# Finding the strain along [010] under uniaxial stress that gives BaZrGe2 (Pmn2_1) the wanted uniaxial stress

Which strain along [010] under uniaxial stress gives BaZrGe2 (Pmn2_1) a uniaxial stress of -0.904 GPa, within 0.200 GPa? Calculations with LDA in VASP will tell us. Before guessing, remember that the setting can only be -2, -1, +1 and +2 %, because those are the runs we are able to do.

Our first run is at +1 %, and it returns 0.946 GPa.

So far the result is too high. We know that more stretching needs more tensile stress. That points us to -2 %, which comes out at -2.005 GPa.

A linear estimate from the last two runs points to about -0.9 %. Taking the nearest available setting, -1 %, we get -0.983 GPa.

That is within the tolerance, so we stop.